The exercise asked at which pressure the lattice parameter a of Ba2CuSe3 (P-6) reached 7.4406 Å, within 0.0080 Å. Calculations with r2SCAN in the unnamed plane-wave code were used to answer it. The available settings were 0, 1.5, 3 and 4.5 GPa, and no calculations were made between or beyond them.

The first run, at 0 GPa, gave 7.5097 Å. At this stage the value was too high. It is known that pressure usually shortens the lattice parameters. The search therefore continued with 3 GPa, and the result was 7.3893 Å. According to a straight line through the two latest points, the target lay near 1.7 GPa. A run at 1.5 GPa, as close to this as possible, gave 7.4383 Å. The value was within the tolerance of the target, which ended the search.